At which share of Li replaced by Na does the Debye temperature of LiH (rock salt) reach 532.47 K, to within 30.00 K? Calculations with PBEsol in VASP 6.6.1 can answer that. The calculations can only be run at a fixed set of settings: 0, 25, 50, 75 and 100 %.

Starting at 50 %, the calculation gives 699.74 K.

Too high, then. To learn which way the value moves, a second calculation at 25 % follows, and it yields 874.54 K.

A linear estimate puts the target at about 74 %. With 75 % as the closest available setting, the calculation returns 593.14 K.

That was a move in the right direction, only too short. A run further on, at 100 %, yields 513.28 K.

This lands close enough to the target of 532.47 K, and the search stops there.

Strictly, interpolation between the runs suggests 532.47 K is hit at about 94.0 %.